Among 10 crystals of space group Imm2, we seek one whose bulk modulus is 175.4 GPa, within 8.0 GPa. Calculations with SevenNet-0 in SevenNet 0.13.0 check the candidates one at a time.

Past calculations have worked out the mean nearest-neighbour distance for each of these crystals. The table below collects them.

```json
[
  {"candidate": "Nb2SiS", "mean nearest-neighbour distance (Å)": 2.565},
  {"candidate": "ZrHf2CN2", "mean nearest-neighbour distance (Å)": 2.278},
  {"candidate": "AlGa3InN5", "mean nearest-neighbour distance (Å)": 1.977},
  {"candidate": "Nb2CN", "mean nearest-neighbour distance (Å)": 2.239},
  {"candidate": "CsRbPdIBr5", "mean nearest-neighbour distance (Å)": 2.833},
  {"candidate": "Ga2InSb3", "mean nearest-neighbour distance (Å)": 2.726},
  {"candidate": "Mg2Zn3O5", "mean nearest-neighbour distance (Å)": 1.996},
  {"candidate": "ScTa2GaO8", "mean nearest-neighbour distance (Å)": 1.989},
  {"candidate": "Al2B3Sb5", "mean nearest-neighbour distance (Å)": 2.368},
  {"candidate": "TaNb5As2P4", "mean nearest-neighbour distance (Å)": 2.552}
]
```

Among crystals of space group Imm2, a larger mean nearest-neighbour distance mostly goes with a lower bulk modulus, according to earlier results. The search uses this to pick the next candidate.

1. For Mg2Zn3O5, the first candidate, the bulk modulus is 123.0 GPa.
2. That falls short. Next is AlGa3InN5, whose mean nearest-neighbour distance is smaller at 1.977 Å. The calculation yields 169.3 GPa.

The result is within the tolerance of the target value. This crystal is the answer.